For LiMnAsO4 (Pnma), I want the strain along [001] under uniaxial stress that puts the volume per atom at 11.934 Å³, within 0.005 Å³. The runs use PBE in the unnamed code. My calculations cover -0.5, 0, +0.5 and +1 % and nothing else.

The run at 0 % comes first and gives 11.970 Å³. So far the result is too high, and stretching a crystal usually gives it more volume. I therefore tried -0.5 % next and got 11.937 Å³. With this, the search is done. The result is within the tolerance, and it took two runs.